The aim here is to identify, among 12 crystals that contain niobium, a crystal whose density of states near the Fermi level equals 0.333 states/eV per atom within 0.020 states/eV per atom. Candidates are calculated one after another with r2SCAN in the unnamed code. Earlier calculations provide the mean nearest-neighbour distance for every candidate, as given in the following table.

| candidate | mean nearest-neighbour distance (Å) |
|---|---|
| TiNb2CN2 (P-6m2) | 2.198 |
| Zr2NbCN2 (P-3m1) | 2.272 |
| Ta2NbCN2 (P-6m2) | 2.228 |
| TiNbRuMo (F-43m) | 2.725 |
| NbCoCu (Imma) | 2.528 |
| Sc2Nb2AgAu (Cm) | 2.948 |
| NbO (Pm-3m) | 2.109 |
| NbSn2SbO6 (Pmm2) | 2.023 |
| TiNbMo2 (Imm2) | 2.708 |
| NbW (Cmmm) | 2.786 |
| Nb2W3 (R-3m) | 2.760 |
| HfNbC2 (R-3m) | 2.267 |

For crystals that contain niobium, earlier results suggest that a larger mean nearest-neighbour distance usually accompanies a higher density of states near the Fermi level, and the candidates are chosen with this in mind. The first calculation, for NbSn2SbO6, gives a density of states near the Fermi level of 0.227 states/eV per atom. The result lies below the target. A candidate with a larger mean nearest-neighbour distance is therefore selected, namely TiNb2CN2, at 2.198 Å, and its calculation yields 0.672 states/eV per atom. On a linear estimate, the target should be met at a mean nearest-neighbour distance near 2.065 Å. NbO, with a mean nearest-neighbour distance of 2.109 Å, is the nearest of the remaining crystals and gives 0.333 states/eV per atom. This crystal thus satisfies the criterion, and the search ends here.